### Finding a target electron affinity among films that contain aluminium

The search covers 10 films that contain aluminium and looks for an electron affinity of 4.11 eV ± 0.07 eV. Each candidate gets its own PBE0@PBE calculation in GPAW. The geometries are those relaxed beforehand with PBE. The table lists the band gap of every candidate, taken from earlier calculations.

\begin{tabular}{lrrr}
\hline
candidate & crystal structure & film & band gap (eV) \\
\hline
Al2InSb3(11-20) & P3m1 & 4.5 Å & 2.576 \\
AlGaO3(0001) & R-3 & 13.4 Å & 6.057 \\
AlIn2As2P(010) & Cm & 6.3 Å & 1.892 \\
AlGaIn2N4(11-20) & P3m1 & 8.4 Å & 2.462 \\
GaAlP2(11-20) & P3m1 & 9.7 Å & 3.003 \\
Al3As2P(11-20) & P3m1 & 4.0 Å & 3.471 \\
HfAlN2F(11-20) & P-6m2 & 11.6 Å & 2.447 \\
YAlO3(11-20) & R-3c & 5.3 Å & 6.275 \\
AlGa2As3(100) & Imm2 & 10.2 Å & 2.208 \\
AlNO4(100) & I-4 & 4.6 Å & 5.769 \\
\hline
\end{tabular}

Earlier results on films that contain aluminium guide the selection. Where the band gap is larger, the electron affinity is mostly smaller.

1. We start with AlNO4(100). Its electron affinity comes out as 3.64 eV.
2. Since the value is too low, we choose GaAlP2(11-20), whose band gap is smaller at 3.003 eV. Its result is 3.43 eV.
3. Contrary to the guide, the result for GaAlP2(11-20) drifts from the target. The band gap is only part of the picture. Since the value is too low, we choose AlGa2As3(100), whose band gap is smaller at 2.208 eV. Its result is 3.60 eV.
4. That is too low, so the next candidate has a smaller band gap: AlIn2As2P(010), at 1.892 eV. It gives 4.07 eV.

This is the crystal sought. The search takes four runs in all.